Required strain along [001] under uniaxial stress for a target mean nearest-neighbour distance in NaY2Zn8In (Pmm2)

We need the strain along [001] under uniaxial stress that brings the mean nearest-neighbour distance of NaY2Zn8In (Pmm2) to 2.745 Å, within 0.001 Å. Runs are made with PBE in VASP. We can run at -0.8, 0, +0.8 and +1.6 % and at no other setting.

Start at -0.8 %. Result: 2.734 Å. The value so far is too low. Since stretching a crystal usually moves its atoms apart, the next setting is +0.8 %. It gives 2.745 Å. The result is close enough to 2.745 Å. The search ends here, after two runs.